Which of 13 crystals that contain nitrogen has a band gap of 1.44 eV, within 0.20 eV? To answer this, the band gap is calculated with SCAN in VASP 6.6.1 for one candidate after another. All calculations used structures that had been relaxed beforehand with PBEsol. Each candidate's mean atomic mass is already available and is shown in the table below.

```
candidate  structure  mean atomic mass (u)
Al4GaN5          R3m                 24.77
Zr2CN         P4/mmm                 52.12
Al2GaBN4        P3m1                 23.82
CrAlWN3          R32                 50.81
BaC2S2N2        C2/c                 36.21
ScGaInN3        Imm2                 45.25
ZrHfTiN3        P3m1                 59.93
NbW2CN2        P-6m2                 83.44
ZrMoN2          P3m1                 53.80
MgSiN2          P3m1                 20.10
ScAlN2          P3m1                 24.99
Ga3AlN4         P3m1                 36.52
ZrHfWN3         P3m1                 82.60
```

Since earlier results for crystals that contain nitrogen mostly pair a higher mean atomic mass with a smaller band gap, the mean atomic mass of each candidate serves as a guide to its band gap.

The search begins with ZrHfTiN3. Its band gap is 0.00 eV. That is too low. A candidate with a lower mean atomic mass is needed, so ScGaInN3 (45.25 u) comes next and gives 1.43 eV. That value is close enough to 1.44 eV, so this crystal is the one sought, found after two runs.